At which strain along [11-20] under uniaxial stress does the density of C (P6_3/mmc) reach 2.35 g/cm³, within 0.01 g/cm³? Calculations with LDA in VASP answer this. Runs are possible only at -4.5, -3, -1.5 and 0 %.

The search starts at 0 % with a result of 2.32 g/cm³. The current value is too low. Since stretching a crystal usually lowers its density, the next run uses -1.5 %, which gives 2.35 g/cm³. The result lies within the tolerance of the target, and the search stops after two runs.